## Finding the pressure at which AlH3 (R-3c) reaches a given minimum direct gap

In this exercise we look for the pressure at which AlH3 (R-3c) has a minimum direct gap of 3.04 eV, within 0.04 eV. The calculations are done with PBEsol in VASP. We are restricted to the settings 0, 5, 10, 15 and 20 GPa, and no other runs can be performed.

Starting at 0 GPa, we find 2.54 eV.

With the first setting taken from one end of the range, the value it gives is too low, and so the search can only continue in one direction. Moving on to 5 GPa, we obtain 3.02 eV. Since this is close enough to the target of 3.04 eV, no further runs are needed.